The search concerned 11 indium-doped crystals that contain oxygen. A change in volume per atom of 1.36 %, with a tolerance of 0.10 %, was to be found, and the candidates were calculated one at a time at the PBE level with Quantum ESPRESSO.

Values of distance to the site's neighbours from earlier calculations are collected below for all candidates.

```
candidate  crystal structure                      defect  mean distance to neighbours (Å)
Zr3HfO8                P-4m2  In-doped, cell of 48 atoms                            2.136
ZnO              zinc blende  In-doped, cell of 32 atoms                            2.102
LuNbSi2O8              I-4m2  In-doped, cell of 48 atoms                            1.998
MgZnO2                  Ama2  In-doped, cell of 32 atoms                            2.118
ZrHfSi2O8              I-4m2  In-doped, cell of 48 atoms                            1.985
ZrTiPb2O6               P4mm  In-doped, cell of 40 atoms                            2.312
KLaTi2O6                Amm2  In-doped, cell of 30 atoms                            2.151
MgZn2O3                   Cm  In-doped, cell of 36 atoms                            2.108
MgTiB2O6                 R-3  In-doped, cell of 40 atoms                            2.196
Hf2SiGeO8                I-4  In-doped, cell of 24 atoms                            2.296
HfNbSi2O8              I-4m2  In-doped, cell of 36 atoms                            1.958
```

The selection is guided by earlier results for indium-doped crystals that contain oxygen, in which a larger distance to the site's neighbours mostly went with a smaller change in volume per atom.

The first candidate was In-doped KLaTi2O6, for which a change in volume per atom of 3.74 % was obtained. Since the last result was too high, a candidate with a larger distance to the site's neighbours was taken. For In-doped ZrTiPb2O6 (2.312 Å), 0.25 % was obtained. A linear estimate from the last two results placed the target at a distance to the site's neighbours of about 2.261 Å. The nearest candidate left was In-doped Hf2SiGeO8 (2.296 Å), which gave 1.84 %. The search was ended without a match. From the results obtained so far and the rule by which the search was guided, the distance to the site's neighbours of the wanted crystal is expected to lie between 2.296 Å and 2.312 Å, but none of the untried candidates falls in that interval. The closest result was obtained for In-doped Hf2SiGeO8, with 1.84 %.